Using PBEsol in the unnamed plane-wave code, the formation energy of 9 crystals of space group P-1 is calculated one at a time until one comes to −2.405 eV/atom, within 0.090 eV/atom.

Earlier calculations give the volume per atom for every candidate, as follows:

| candidate | volume per atom (Å³) |
|---|---|
| TaVS5 | 18.28 |
| RuSb4 | 25.15 |
| TaVO5 | 11.02 |
| TaVSe5 | 21.09 |
| KTlAs2F12 | 15.16 |
| RuAs4 | 18.72 |
| Cu5As2O10 | 11.47 |
| TaNb2WO8 | 11.48 |
| ZrHfTi2Si4 | 15.81 |

Among crystals of space group P-1, a larger volume per atom has mostly gone with a higher formation energy in earlier results. That helped decide which candidate to try.

The first candidate was RuSb4, with a formation energy of −0.032 eV/atom.

Too high, so the search moved to a smaller volume per atom. The next candidate, KTlAs2F12 with 15.16 Å³, gave −2.305 eV/atom.

Since the result is above the target, I moved to a smaller volume per atom and took TaNb2WO8 (11.48 Å³), which gave −2.438 eV/atom.

Since that is close enough to −2.405 eV/atom, this crystal is the one the search was meant to find, and the search ends after three runs.